We search among 12 crystals of space group Amm2 for one with a mean nearest-neighbour distance of 2.241 Å within 0.030 Å, computing one candidate at a time with PBEsol in VASP.

For each candidate we already know the mean atomic mass, given below:

| candidate | mean atomic mass (u) |
|---|---|
| Y4Al4SiGe3 | 59 |
| Ga4PN3 | 44 |
| Ca2Mg2ScHfGe4 | 64 |
| RbP3C5 | 26 |
| Ta3CoPd2Ge3 | 115 |
| Si3Ge3SnC | 54 |
| MgZnO2 | 30 |
| Cr3Ga2Fe3 | 58 |
| InFeH2S4 | 38 |
| Mg3ZnS3O | 31 |
| Fe9NiPdPt | 72 |
| K2PtI3Br | 105 |

Earlier results indicate that, among crystals of space group Amm2, the mean nearest-neighbour distance is mostly larger when the mean atomic mass is higher. We let this guide the search.

We begin with Mg3ZnS3O and find 2.147 Å. To raise the result, we pick InFeH2S4, whose mean atomic mass is higher at 38 u. The calculation gives 1.943 Å. The result for InFeH2S4 moves away from the target, against the rule of thumb. The mean atomic mass is not all that counts. We continue the search. Since the result is too low, we go to a higher mean atomic mass: Y4Al4SiGe3, at 59 u, gives 2.752 Å. A linear estimate from the last two results places the target near a mean atomic mass of 46 u. We take Ga4PN3, the closest remaining candidate at 44 u, and obtain 2.010 Å. The last two results define a line that meets the target at a mean atomic mass of roughly 49 u. We choose Si3Ge3SnC, with 54 u, and get 2.228 Å. The calculation for Si3Ge3SnC gives 2.228 Å, which lies within the tolerance. The search ends after five runs.